Which of the crystals that contain magnesium has the wanted minimum direct gap?

Among 8 crystals that contain magnesium, I look for one with a minimum direct gap of 1.788 eV, allowing 0.070 eV either way. Each candidate is calculated separately with PBEsol in FLEUR. All structures come from an earlier relaxation with r2SCAN.

The table below gives the mean atomic mass of each candidate, which is known in advance.

| candidate | structure | mean atomic mass (u) |
|---|---|---|
| RbMgSb | P4/nmm | 77.18 |
| MgHfO3 | R-3 | 50.16 |
| MgGeN2 | R-3m | 31.24 |
| Mg4Zn3O7 | R3m | 28.95 |
| CaMg2Sb2 | P-3m1 | 66.44 |
| MgZn3Te2Se2 | P3m1 | 79.20 |
| CaMg2As2 | P-3m1 | 47.71 |
| KMgAs | P4/nmm | 46.11 |

Among crystals that contain magnesium, a higher mean atomic mass mostly goes with a smaller minimum direct gap, as earlier results show. This tells me which candidate to try. The first candidate is MgZn3Te2Se2. Its minimum direct gap comes out as 0.403 eV. To bring the value up, I go to a crystal with a lower mean atomic mass: MgHfO3 (50.16 u). It gives 5.002 eV. Fitting a straight line through the two latest results, I estimate a mean atomic mass of about 70.45 u. No remaining crystal is closer than CaMg2Sb2, with 66.44 u, which gives 1.456 eV. The search ends without a match. The rule that guided it, together with the results so far, places the wanted mean atomic mass between 50.16 u and 66.44 u, and I have no untried candidate in that interval. Of the crystals I computed, CaMg2Sb2 came closest at 1.456 eV.